### Locating the biaxial strain in the (110) plane at which Zn3Ni2Cu (P4/mmm) reaches a set density

Using UPET with PET-OMat-S, we vary the biaxial strain in the (110) plane for Zn3Ni2Cu (P4/mmm) until its density comes to 8.311 g/cm³, within 0.020 g/cm³. Runs are possible only at -2, -1, 0, +1 and +2 %, so the answer is limited to these settings.

We start at 0 % and obtain 8.460 g/cm³.
So far the result is too high. It is known that stretching a crystal usually lowers its density. This points to +1 % as the next setting, which yields 8.380 g/cm³.
A straight line through the last two runs reaches the target at about +1.9 %. The nearest available setting is +2 %, which gives 8.310 g/cm³.
That meets the target of 8.311 g/cm³ within the tolerance. The search ends after three runs.

The table below lists all runs described above, in the order in which they were made.

```
strain (%)  density (g/cm³)
0                     8.460
1                     8.380
2                     8.310
```